The runs below search 12 crystals of four elements for one whose minimum direct gap is 6.03 eV, allowing 0.20 eV either way. Each run covers one candidate and uses HSE06@PBE in GPAW. The calculations use structures that had first been relaxed with PBEsol.

For every candidate, the mean atomic mass is already known. It is given in the following table.

| candidate | mean atomic mass (u) |
|---|---|
| Al3Ga3InSb7 (Cm) | 90 |
| CaZnCdSe3 (P3m1) | 76 |
| LiBiTeSe (Pmn2_1) | 106 |
| Zr2SiPbO8 (I-4m2) | 45 |
| ZrHf2Si3N8 (P1) | 46 |
| Ba2TaAlO6 (Fm-3m) | 58 |
| KLa2TaO6 (P2_1/c) | 59 |
| Na3TaNb2O9 (Cm) | 39 |
| AlAsN2O (Cc) | 29 |
| NaCNO (R3m) | 16 |
| K2LaLuTe4 (C2/m) | 113 |
| K2SeI3Br3 (R3m) | 86 |

Within crystals of four elements, previous results show an opposite trend between the two properties: as the mean atomic mass increases, the minimum direct gap mostly decreases. The next candidate is chosen with this in mind.

The search starts with ZrHf2Si3N8, whose minimum direct gap turns out to be 4.01 eV.

That is below the target. The next candidate therefore has a lower mean atomic mass: AlAsN2O, at 29 u, which gives 4.81 eV.

To bring the result up, the search picks a crystal with a lower mean atomic mass: NaCNO (16 u). It gives 6.06 eV.

NaCNO gives 6.06 eV, which meets the target of 6.03 eV. In all, three runs were made.